**Finding the strain along [0001] under uniaxial stress that gives Lu (hcp) a target product of resistivity and mean free path**

The task was to determine at which strain along [0001] under uniaxial stress Lu (hcp) has a product of resistivity and mean free path of 9.275 ×10⁻¹⁶ Ω m² to within 0.008 ×10⁻¹⁶ Ω m². I answered it with PBEsol runs in the unnamed plane-wave code. Only the settings -2, -1, 0, +1 and +2 % are open to me for calculations.

I started at 0 % and obtained 9.336 ×10⁻¹⁶ Ω m². With the value too high and only one run done, I chose +2 % as a probe. It gave 9.425 ×10⁻¹⁶ Ω m². From a straight line through the last two runs I expected the target near -1.4 %. The run at -1 %, the nearest setting, gave 9.321 ×10⁻¹⁶ Ω m². A straight line through the last two runs reaches the target at about -2.3 %. The nearest available setting is -2 %, which gave 9.273 ×10⁻¹⁶ Ω m². The result lies within the tolerance of the target, so no further runs are needed.